### Biaxial strain in the (001) plane needed for a given in-plane stress in TiTa2NbC4 (Cmmm)

The in-plane stress of TiTa2NbC4 (Cmmm) is to be brought to -10.7 GPa, within 1.0 GPa, by varying the biaxial strain in the (001) plane. Each run is a PBE calculation in CP2K. Runs are possible only at the following settings: -1.6, -0.8, +0.8 and +1.6 %.

First run: +0.8 %, giving 4.9 GPa.

-0.8 % is chosen next, because the value is too high and more stretching needs more tensile stress. It gives -5.3 GPa.

By a straight line through the last two points, the target lies at about -1.65 %. -1.6 % is nearest and gives -10.9 GPa.

This lies within the tolerance of the target, so no further run is needed. Total: three runs.